## Finding the strain along [100] under uniaxial stress that gives CrPb2O5 (C2/m) a chosen electronic permittivity

Calculations with r2SCAN in the unnamed code are used to answer one question: at which strain along [100] under uniaxial stress does CrPb2O5 (C2/m) reach an electronic permittivity of 4.95, within 0.01? Not every setting can be computed. The runs are limited to -0.8, 0, +0.8 and +1.6 %.

At 0 %, the starting point, the value comes out as 4.92. We are below the target so far. To learn which way to go, we calculate at −0.8 % as well, which gives 4.95. That is close enough to 4.95, and we can stop here.